### Band gap of ZrHfSi2O8 (I-4m2) as a function of biaxial strain in the (001) plane

Calculations with PBE0@PBE in GPAW 26.7.0 were used to determine the biaxial strain in the (001) plane at which the band gap of ZrHfSi2O8 (I-4m2) reaches 7.916 eV, within 0.020 eV. The structures used here were obtained beforehand by relaxation with LDA. No settings other than -3, -1.5, 0, +1.5 and +3 % were considered in the calculations.

The first run, at 0 %, gives 7.840 eV. The result lies below the target. To find the direction, a second run is performed at +3 %, which yields 7.613 eV. A straight line through the last two runs reaches the target at about -1.0 %. The nearest available setting is -1.5 %, which gives 7.926 eV. This value lies within the tolerance, so the search was concluded after three runs.